## Search over share of Se replaced by S for the target volume per atom of CdSe (zinc blende)

For CdSe (zinc blende), we vary the share of Se replaced by S and calculate the volume per atom with PBEsol in VASP 6.6.1 until it meets 24.705 Å³, within 0.200 Å³. The available runs cover 0, 25, 50, 75 and 100 % and no other settings.

The search begins at 25 %, with a result of 27.341 Å³.

Too high, and with only one run the right direction is unclear, so we probe 0 %, which returns 28.231 Å³.

From a linear estimate on the last two points, the target lies at about 99 %. The run at the nearest setting, 100 %, gives 24.805 Å³.

That is within the tolerance, which ends the search after three runs.